Finding the biaxial strain in the (10-10) plane at which TiSi3O8 (P3m1) reaches a target band gap

At which biaxial strain in the (10-10) plane does TiSi3O8 (P3m1) attain a band gap of 6.06 eV within 0.04 eV? I address this question with GLLB-SC in GPAW 26.7.0. All structures were relaxed with r2SCAN prior to the calculations reported here. Calculations were feasible at 0, +1.5, +3 and +4.5 % and at no other setting.

At 0 %, the first calculation yields 6.81 eV. My first result, obtained at one limit of the settings, exceeded the target. With only one direction left to explore, I ran +3 % next and obtained 6.34 eV. A straight line through the last two runs reaches the target at about +4.8 %. The nearest available setting is +4.5 %, which gives 6.08 eV. This matches the target of 6.06 eV within the tolerance, so I stopped the search after three runs.